The minimum direct gap as a search criterion across crystals of space group P3m1 that contain selenium

Target: a minimum direct gap of 0.74 eV, within 0.03 eV. Candidates: 8 crystals of space group P3m1 that contain selenium. Method: PBE+D3 in GPAW 26.7.0, one candidate per run. The crystal structures were relaxed with PBEsol beforehand. The mean atomic mass is known for every candidate. It is listed below.

```json
[
  {"candidate": "Zn3Hg3SeS5", "mean atomic mass (u)": 86.43},
  {"candidate": "Zn2TeSe", "mean atomic mass (u)": 84.33},
  {"candidate": "Zn3Cd3SeS5", "mean atomic mass (u)": 64.39},
  {"candidate": "Zn2Cd2SeS3", "mean atomic mass (u)": 66.34},
  {"candidate": "Cd4SeS3", "mean atomic mass (u)": 78.10},
  {"candidate": "Zn3CdSe4", "mean atomic mass (u)": 78.05},
  {"candidate": "Zn4SeS3", "mean atomic mass (u)": 54.58},
  {"candidate": "ZnCdSe2", "mean atomic mass (u)": 83.93}
]
```

Earlier results for crystals of space group P3m1 that contain selenium show that a higher mean atomic mass mostly goes with a smaller minimum direct gap. This guides the choice.

The first candidate is Zn2TeSe. Its minimum direct gap comes out at 0.58 eV. Below the target, the search moves to a lower mean atomic mass and takes Cd4SeS3 (78.10 u). This gives 0.80 eV. Too high, so a crystal with a higher mean atomic mass is tried: ZnCdSe2, at 83.93 u, which gives 0.76 eV. The tolerance is met. The search is complete after three runs.